We search 10 films with (010) faces that contain sulfur for an ionisation energy of 5.230 eV, allowing 0.060 eV either way. One candidate at a time, the ionisation energy is calculated with HSE06 in VASP 6.6.1. All calculations start from crystal structures relaxed with PBEsol. Here are the values of band gap for the candidates, known from earlier calculations.

```
candidate        crystal structure    film  band gap (eV)
ZnCd3Se2S2(010)                 Cm  10.3 Å            2.7
GaCuSeS(010)                    Cc   7.7 Å            2.4
Zn3Hg2SeS4(010)               Imm2   7.9 Å            1.9
SnS(010)                      Pnma   6.0 Å            1.1
Ge3Te2S(010)                    Cm   8.1 Å            1.1
Ge2TeS(010)                     Cm   6.0 Å            0.9
Ag2GeS3(010)                Cmc2_1  10.4 Å            2.0
AlAgSeS(010)                    Cc   8.2 Å            2.8
CsSO2F(010)                   Pnma  12.6 Å            5.9
Bi4Te3S3(010)                   Cm   8.4 Å            1.5
```

Among films with (010) faces that contain sulfur, a larger band gap usually goes with a higher ionisation energy, according to earlier results. This helps us decide which candidate to try next.

The search opens with AlAgSeS(010), whose calculated ionisation energy is 6.430 eV. That is too high, so next we take a crystal with a smaller band gap: Ge2TeS(010), whose band gap is 0.9 eV. It gives 4.970 eV. We are too low, which points to a crystal with a larger band gap. With 1.5 eV, Bi4Te3S3(010) fits, and it gives 5.277 eV. With that, this crystal meets the target of 5.230 eV, and no further candidates need checking.